# Selection of a crystal with a required maximum zone-centre phonon frequency without LO shift from crystals that contain oxygen

This entry records the search for a crystal, among 13 crystals that contain oxygen, with a maximum zone-centre phonon frequency without LO shift of 755 cm⁻¹, within 10 cm⁻¹. The maximum zone-centre phonon frequency without LO shift is calculated with PET-OMat-S in UPET, one candidate at a time. The table below shows the mean nearest-neighbour distance of each candidate, as obtained in earlier calculations.

```
candidate  structure  mean nearest-neighbour distance (Å)
Sc2FeCoO6         R3                               1.9881
CdCu2O3         P3m1                               1.9973
LiFe2AgO4       P2/m                               1.9793
La2AlRuO6        R-3                               2.0314
AlFeAu2O4       R-3m                               1.9953
BaCdSeO         Cmcm                               2.5072
MgCu2WO6          R3                               1.9858
NbV3O8          Cmmm                               1.9646
ZnNiC2O6         R-3                               1.4624
SrTiIn2O6        R32                               2.0183
Sc2FeNiO6         R3                               2.0143
TiVO4        P-42_1m                               1.9380
Sr2MnBiO6      Fm-3m                               2.1700
```

In earlier results for crystals that contain oxygen, those with a larger mean nearest-neighbour distance have, for the most part, a lower maximum zone-centre phonon frequency without LO shift. The selection of candidates takes this into account. The search begins with LiFe2AgO4, for which the calculated maximum zone-centre phonon frequency without LO shift is 638 cm⁻¹. This lies below the target. With its smaller mean nearest-neighbour distance of 1.9380 Å, TiVO4 is calculated next and gives 756 cm⁻¹. This crystal therefore meets the target of 755 cm⁻¹ within the tolerance and is the one sought.